# Finding a match in volume per atom among crystals that contain titanium

Here's a search through 15 crystals that contain titanium for a volume per atom of 13.63 Å³ (tolerance 0.20 Å³). Each volume per atom is an r2SCAN calculation in VASP 6.6.1, done one candidate at a time.

For each candidate, the mean atomic mass is already available:

| candidate | mean atomic mass (u) |
|---|---|
| ZrTi3N4 (C2/m) | 36.4 |
| ZrTiO4 (Pc) | 33.8 |
| Ti6V3WSi6 (P312) | 49.5 |
| Hf2TiNbO8 (Cm) | 52.1 |
| TiTaNbCN2 (Pm) | 60.3 |
| Ti4V2CN (P-3m1) | 39.9 |
| TiCd2SnO6 (R3) | 48.7 |
| MgTi2ZnO6 (C2/c) | 28.1 |
| Ti2TaMoSi4 (Pmm2) | 60.6 |
| Ba3ZrTi2S9 (P4mm) | 59.2 |
| Ba2HfTiO6 (P4mm) | 59.7 |
| TiGa3 (I4/mmm) | 64.3 |
| CdTiO3 (R3c) | 41.7 |
| TiMoN (I4_1md) | 52.6 |
| TiWSi4 (Cmmm) | 57.3 |

The earlier results for crystals that contain titanium point to a trend: a higher mean atomic mass mostly goes along with a larger volume per atom. That's what guides the choice here. The first calculation is for Ba3ZrTi2S9. It gives 23.56 Å³. That's too high, so next is a crystal with a lower mean atomic mass: MgTi2ZnO6, at 28.1 u. It gives 12.27 Å³. A straight line through the last two results puts the target at a mean atomic mass of about 31.8 u. Of the candidates left, ZrTiO4 is closest (33.8 u), and it gives 10.98 Å³. ZrTiO4 went in the opposite direction to what the mean atomic mass suggested, so the mean atomic mass is only a rough guide. Since the result is below the target, I picked a crystal with a higher mean atomic mass, CdTiO3 with 41.7 u, and got 11.35 Å³. Too low. Moving to a higher mean atomic mass, the next candidate is TiCd2SnO6 (48.7 u), which gives 12.51 Å³. Going by a straight line through the last two results, the target sits at roughly 55.5 u in mean atomic mass. Next is TiWSi4 (57.3 u), the closest match left, at 13.68 Å³. This one meets the target of 13.63 Å³, so the search ends here after six runs.